In this part I wanted to find out at which pressure the band gap of SiO2 (P3_121) reaches 6.502 eV, within 0.040 eV. To answer this I ran calculations with PBE in CP2K. The settings available to me were 0, 5, 10 and 20 GPa, and no others.

The first calculation was at 0 GPa, and the result was 5.673 eV.

I began with the extreme setting, but the value it gave was too low. All remaining settings lay on one side of it. With 5 GPa I obtained 5.990 eV.

Using the last two runs for a linear estimate, I expected the target at roughly 13.1 GPa. At 10 GPa, the closest setting I had, the result was 6.229 eV.

A straight line through the last two runs reaches the target at about 15.7 GPa. The nearest setting I could use was 20 GPa, and it gave 6.506 eV.

Because this result is within the tolerance of the target, I did not need any further runs.

I have collected every run in the following table, keeping the order in which they were done.

| pressure (GPa) | band gap (eV) |
|---|---|
| 0 | 5.673 |
| 5 | 5.990 |
| 10 | 6.229 |
| 20 | 6.506 |